Choice of the strain along [010] under uniaxial stress for a wanted transverse strain in TiSnS4 (Imma)

The task is set for TiSnS4 (Imma). At which strain along [010] under uniaxial stress does its transverse strain come to −0.13 %, within 0.03 %? Calculations with SevenNet-l3i5 in SevenNet are used to answer this. No settings other than -1, -0.5, +0.5 and +1 % can be used for the runs.

The search is started at +1 %. The result is −0.29 %.

The present value is too low. The side to search is set by a known relation: a crystal that is stretched in one direction usually shrinks across it. Accordingly +0.5 % is used. It yields −0.14 %.

This lies within the tolerance of the target. The search is finished after two runs.